The question here is which strain along [100] under uniaxial stress gives B3PN2 (I-4m2) a minimum direct gap of 1.446 eV, within 0.020 eV. We calculate the minimum direct gap with AM05, using Quantum ESPRESSO 7.5. Only the settings 0, +1.5, +3 and +4.5 % are open to us for calculations.

The search starts at +3 %, where the result is 1.233 eV. The value lies below the target. Since a single run does not tell us the direction, we try +1.5 % next and obtain 1.334 eV.

From a linear estimate based on the last two runs, we expect the target near -0.2 %. We run at 0 %, the closest available setting, and obtain 1.433 eV. This lies within the tolerance of the target, so the search ends after three runs.